# Crystals of space group I-4m2 that contain phosphorus screened for elastic constant C33

Among 11 crystals of space group I-4m2 that contain phosphorus, one with an elastic constant C33 of 88 GPa (tolerance 3 GPa) is sought. Each candidate is calculated in turn at the PBE level in GPAW.

Values of formation energy for each candidate, from earlier calculations, are listed below.

| candidate | formation energy (eV/atom) |
|---|---|
| Al3AsP2 | −0.5789 |
| YCoCuP2 | −0.8178 |
| Al3Sb2P | −0.2646 |
| AlIn2As2P | −0.3205 |
| Al2GaAsP2 | −0.5036 |
| AlIn2SbP2 | −0.2565 |
| In3Sb2P | −0.1322 |
| In3AsP2 | −0.2497 |
| Al2TlP3 | −0.3396 |
| AlIn2P3 | −0.3685 |
| In2BP3 | 0.0367 |

For crystals of space group I-4m2 that contain phosphorus, earlier results indicate that a higher formation energy mostly goes with a lower elastic constant C33. The next candidate is chosen on this basis.

The first candidate is Al3AsP2. Its elastic constant C33 comes out as 117 GPa. Too high. Moving to a higher formation energy, the next run is AlIn2P3 (formation energy −0.3685 eV/atom), with a result of 98 GPa. A linear estimate from the last two results gives a formation energy of roughly −0.2578 eV/atom. The closest remaining candidate is AlIn2SbP2 (−0.2565 eV/atom), with a result of 79 GPa. From a straight line through the two most recent results, the target lies at a formation energy of about −0.3096 eV/atom. The next run is therefore AlIn2As2P (formation energy −0.3205 eV/atom), giving 87 GPa. This meets the target of 88 GPa, so the search ends with this crystal after four runs.